# Screening crystals of two elements for a specified bulk modulus

The task is to find, among 10 crystals of two elements, a crystal with a bulk modulus of 259.7 GPa within 8.0 GPa. We use RPBE in SIESTA and treat the candidates one by one. The table below lists the formation energy for every candidate, taken from earlier calculations.

| candidate | formation energy (eV/atom) |
|---|---|
| MgCd3 (P-6m2) | -0.0336 |
| HfN (zinc blende) | -1.5121 |
| Al2Ni (Immm) | -0.3980 |
| HfN (WC type) | -1.3582 |
| GaAs (NiAs type) | -0.0071 |
| Mg5Cd (P-62m) | -0.0521 |
| HfN (rock salt) | -1.7354 |
| Al2Co (I4/mmm) | -0.4095 |
| AgAu3 (Cu3Au type) | -0.0458 |
| AlSb (wurtzite) | -0.2113 |

The choice of the next candidate follows a trend seen in earlier results for crystals of two elements: a higher formation energy mostly comes with a lower bulk modulus.

We begin with MgCd3, which gives 37.8 GPa. Since the result falls short of the target, the next candidate has a lower formation energy. We take HfN (rock salt) (-1.7354 eV/atom) and find 261.6 GPa. With this crystal the search reaches its goal. It takes two runs in all.